The question here is which of 10 crystals that contain aluminium has an effective electron mass of 0.087 mₑ, within 0.020 mₑ. The effective electron mass is calculated with optB86b-vdW in VASP 6.6.1, one candidate at a time. I should mention that the geometries were relaxed with r2SCAN before these calculations were done. Here is the minimum direct gap of each candidate, as known from earlier calculations:

\begin{tabular}{lr}
\hline
candidate & minimum direct gap (eV) \\
\hline
Al2BAsP2 (I-4m2) & 0.88 \\
AlIn2As2P (Imm2) & 0.50 \\
Y3AlN4 (Pm) & 1.80 \\
Al3In2As3P2 (R3m) & 0.90 \\
Sc3AlN4 (Pm) & 1.64 \\
AlIn3N4 (Pm) & 0.39 \\
ZnAlGaSe4 (I-4) & 1.93 \\
MgAl2SnO6 (R32) & 1.73 \\
Ga3AlN4 (Pm) & 2.45 \\
BaHfAl2O6 (P4/mmm) & 2.55 \\
\hline
\end{tabular}

For crystals that contain aluminium, earlier results suggest that the minimum direct gap and the effective electron mass mostly rise together: a larger minimum direct gap tends to mean a larger effective electron mass. I chose the candidates with this in mind. The first candidate was Ga3AlN4, with an effective electron mass of 0.214 mₑ. That is too high, so the next candidate has a smaller minimum direct gap: ZnAlGaSe4, with 1.93 eV. It gave 0.163 mₑ. Since the result is above the target, I moved to a smaller minimum direct gap and took MgAl2SnO6 (1.73 eV), which gave 0.328 mₑ. Against the rule of thumb, MgAl2SnO6 took the result further from the target. So the minimum direct gap is only part of the picture, and the search continues. Since the result is above the target, I moved to a smaller minimum direct gap and took Al2BAsP2 (0.88 eV), which gave 0.335 mₑ. The result for Al2BAsP2 did not follow the rule of thumb and moved away from the target. The minimum direct gap is clearly not the only thing that matters, so I kept going. Since the result is above the target, I moved to a smaller minimum direct gap and took AlIn3N4 (0.39 eV), which gave 0.073 mₑ. That matches the target of 0.087 mₑ within the tolerance, so this is the crystal I was looking for. It took five runs to find it.